Identifying one of the crystals of space group P3m1 with a specified minimum optical phonon frequency

Among 13 crystals of space group P3m1, a crystal with a minimum optical phonon frequency of 45.4 cm⁻¹ is sought, within a tolerance of 2.0 cm⁻¹. Each candidate is calculated in turn, with PBE in the unnamed plane-wave code.

Earlier calculations provide the mean nearest-neighbour distance for every candidate, as given in the following table.

| candidate | mean nearest-neighbour distance (Å) |
|---|---|
| GaInSbP | 2.5937 |
| HgSiN2 | 1.8632 |
| MgPbSe2 | 2.6948 |
| ZnCdSe2 | 2.5447 |
| Zn2CdHgS4 | 2.4147 |
| InB3N4 | 1.6091 |
| Zn3CdO4 | 2.0131 |
| YAlP2 | 2.4676 |
| MgCo2O3 | 1.9620 |
| Zn3CdSe4 | 2.5048 |
| SiGe4Sn | 2.4949 |
| Si3Ge3Sn2 | 2.4998 |
| Y2GaN3 | 2.1176 |

Among crystals of space group P3m1, a larger mean nearest-neighbour distance has in earlier results mostly gone with a lower minimum optical phonon frequency, and the selection is made accordingly.

For YAlP2, the first candidate, the calculation gave 60.0 cm⁻¹.

Too high. Following the rule of thumb, MgPbSe2 was chosen next for its larger mean nearest-neighbour distance of 2.6948 Å, and it gave 25.1 cm⁻¹.

The straight line through the two latest results met the target at a mean nearest-neighbour distance of about 2.5626 Å, and ZnCdSe2, at 2.5447 Å, was the nearest candidate left. It gave 24.3 cm⁻¹.

For ZnCdSe2, the result moved in the wrong direction. This shows that the mean nearest-neighbour distance is not all that matters. The search continues with the remaining candidates. As the value is too low, the search moved to a smaller mean nearest-neighbour distance, choosing Si3Ge3Sn2 (2.4998 Å). The calculation gave 39.6 cm⁻¹.

As the value is too low, the search moved to a smaller mean nearest-neighbour distance, choosing SiGe4Sn (2.4949 Å). The calculation gave 46.0 cm⁻¹.

This identifies the crystal in question, and no further candidates were examined.